Task: search 11 films that contain silicon for an electron affinity of 3.4 eV within 0.1 eV, running PBE in VASP for one candidate at a time. From earlier calculations, the candidates have the following values of band gap.

| candidate | crystal structure | film | band gap (eV) |
|---|---|---|---|
| Si5SnC6(10-10) | P31m | 4.8 Å | 0.23 |
| Si4Ge2SnC3(11-20) | R3m | 3.5 Å | 0.59 |
| Cd2SiO4(010) | Pbam | 9.7 Å | 0.57 |
| ZrSiO4(110) | I4_1/amd | 4.7 Å | 3.89 |
| HfSiO4(001) | I4_1/a | 5.3 Å | 4.33 |
| SiSn(100) | Pmma | 6.3 Å, H-capped | 1.31 |
| MgSiO3(001) | – | 7 Å, O at the surface | 3.24 |
| ZnSiSb2(11-20) | P3m1 | 4.3 Å | 0.78 |
| SnGeSiC(11-20) | R3m | 3.8 Å | 0.83 |
| ZnSiP2(11-20) | P3m1 | 3.8 Å | 1.54 |
| Si2C(100) | Imm2 | 6.5 Å | 0.34 |

Use the trend found earlier for films that contain silicon: a larger band gap mostly means a smaller electron affinity. We start with ZnSiP2(11-20): 4.2 eV. Since the value is too high, MgSiO3(001) follows, its band gap being larger at 3.24 eV. It yields 3.4 eV. The search ends here: this crystal is the one sought, after two runs.